We wanted to find the share of S replaced by Se at which the longitudinal speed of sound of AlInS3 (R32) came to 5.86 km/s, within 0.08 km/s, and answered this with PET-MAD-S 1.6 calculations in UPET 0.3.1. Runs could be carried out only at 0, 16.7, 50, 83.3 and 100 %, so the search was restricted to these settings.

At 50 %, the first calculation gave 5.02 km/s. The value was too low. Since one run could not tell us the direction, we tried 83.3 % next and obtained 4.67 km/s.

The direction had been wrong. A run at 16.7 %, on the other side, gave 5.62 km/s. The result had moved towards the target without reaching it, so 0 % was tried next, with 6.01 km/s as the result. We found that the target of 5.86 km/s fell between the results for 0 % and 16.7 %, which were adjacent settings. Neither was within the tolerance. The best available setting was therefore 0 %, with 6.01 km/s, and a straight line between the two results suggested about 6 %.